## Finding the biaxial strain in the (001) plane at which Ca3SiSe (Imma) reaches a target mean nearest-neighbour distance

To find the biaxial strain in the (001) plane that brings the mean nearest-neighbour distance of Ca3SiSe (Imma) to 2.796 Å (tolerance 0.001 Å), we ran a series of MACE-MPA-0+D3(BJ) calculations in MACE 0.3.16. Within this study, runs can be made at -3, -2, -1 and 0 % and at no other setting.

The first run, at 0 %, gives 2.806 Å. At this stage the result was too high. It is known that stretching a crystal usually moves its atoms apart, so -2 % was chosen next, giving 2.796 Å. The result agrees with the target of 2.796 Å within the tolerance, so the search stopped here.